## Searching crystals that contain manganese for a given maximum instantaneous d-shell moment

Which of these 13 crystals that contain manganese reaches a maximum instantaneous d-shell moment of 2.17 μB, to within 0.07 μB? Candidates were calculated one by one, PBEsol+DMFT in w2dynamics 1.1.5 on the bands of Quantum ESPRESSO 7.5. The structures had been relaxed with PBEsol beforehand. The calculations assume a paramagnet at 600 K. Earlier calculations give the following maximum lasting d-shell moments for the candidates:

| candidate | max. lasting moment of a d shell (μB) |
|---|---|
| MnNi5 (Cmmm) | 3.369 |
| MnCoSn2 (Imm2) | 2.653 |
| MnFeB (P4/mbm) | 0.649 |
| TiMnCo4Sn2 (P4/mmm) | 3.552 |
| MnFe (R-3m) | 0.655 |
| MnCo2Sn (Heusler) | 3.515 |
| Mn3Ni7PdPt (Pmmm) | 3.581 |
| Mn4Al3 (I4/mmm) | 0.439 |
| Mn8Cr (I4/mmm) | 1.074 |
| MnAlNiRh (Pmmm) | 3.701 |
| Mn4N (Pm-3m) | 3.007 |
| Mn6AlGa (P4/mmm) | 1.579 |
| Mn2PdPt (Pmmm) | 3.930 |

For crystals that contain manganese, previous results show a trend: larger maximum lasting d-shell moment, mostly larger maximum instantaneous d-shell moment. The choice of candidates follows it.

I started with MnCo2Sn. Result: 3.67 μB. Too high, so next a crystal with a smaller maximum lasting d-shell moment: Mn8Cr (1.074 μB), which gives 2.23 μB. That is close enough to 2.17 μB to be within the tolerance, so this crystal is the one sought.